We look for the share of In replaced by Al that brings the density of GaIn2As3 (Cc) to 4.737 g/cm³ within 0.070 g/cm³, calculating with PET-OMat-S+D3(BJ) in UPET. Calculations are available only at the following settings: 0, 25, 50, 75 and 100 %.

We begin at 0 %, which yields 5.459 g/cm³.
The value obtained at the extreme setting used first is too high. This leaves only the settings on one side to be examined, beginning with 50 %, for which the calculation gives 4.911 g/cm³.
Assuming a straight-line dependence through the last two runs, the target would be met at about 66 %. At 75 %, the nearest available setting, the result is 4.584 g/cm³.
Settings 50 % and 75 % are adjacent, and their results enclose the target of 4.737 g/cm³. Both miss it by more than the tolerance. The best available choice is 75 %, which gives 4.584 g/cm³. A straight line between the two points crosses the target near 63 %.